This section searches for the biaxial strain in the (010) plane that brings the mean nearest-neighbour distance of Mg3Cd4HgSe8 (Pm) to 2.5658 Å, within 0.0020 Å. All runs use LDA in GPAW. We can only run the calculations at -2, -1, 0, +1 and +2 %.

We start at +2 % and obtain 2.5817 Å. The current value is too high, and stretching a crystal usually moves its atoms apart. The next setting is therefore +1 %. It returns 2.5732 Å. The last two runs suggest, by a straight line, that the target lies at about +0.1 %. We therefore run at 0 %, the closest available choice, and get 2.5653 Å. This meets the target of 2.5658 Å within the tolerance, and the search finishes after three runs.